### Screening point defects in crystals that contain nitrogen for a target change in volume per atom

This search looks among 12 point defects in crystals that contain nitrogen for one whose change in volume per atom is 8.11 % within 0.50 %, calculating candidates one by one with rev-vdW-DF2 in CP2K 2026.2. For each candidate, the distance to the site's neighbours has already been calculated, and these values are collected in the following table.

```
candidate  crystal structure                                           defect  mean distance to neighbours (Å)
NbWCN                   P3m1                                           25% Ta                            2.231
HfTi2N3                 Immm                                          6.67% P                            2.363
ZrAlMoN3                I4mm                                          16.7% S                            2.326
TaNb3N4                P-6m2                        W-doped, cell of 32 atoms                            2.193
TaVN2                    P-6                                         11.1% Sb                            2.343
Al2PN                    R3m                        C-doped, cell of 28 atoms                            2.016
HfN                rock salt                                         12.5% Cd                            2.355
Ta3NbN4                 Cmm2                                            25% S                            2.356
ZrTi3NbN5               I4mm                                            20% S                            2.576
YSc2AlN4                C2/m  12.5% Zr, +1% biaxial strain in the (100) plane                            2.265
Al2Ga4PN5               P3m1                                             5% O                            2.033
HfTi4CN4                 R3m                                         8.33% Se                            2.470
```

The choice of candidates was guided by earlier results for point defects in crystals that contain nitrogen, in which a larger distance to the site's neighbours mostly came with a larger change in volume per atom.

The first calculation, for Ta3NbN4 with 25% S, yields 11.02 %. This is too high, so a crystal with a smaller distance to the site's neighbours comes next: YSc2AlN4 with 12.5% Zr, whose distance to the site's neighbours is 2.265 Å. It gives 0.17 %. From the last two results, a linear estimate suggests a distance to the site's neighbours of about 2.332 Å. Among the remaining crystals, ZrAlMoN3 with 16.7% S (2.326 Å) lies nearest and gives 8.41 %. This crystal therefore meets the target of 8.11 %, which completes the search after three runs.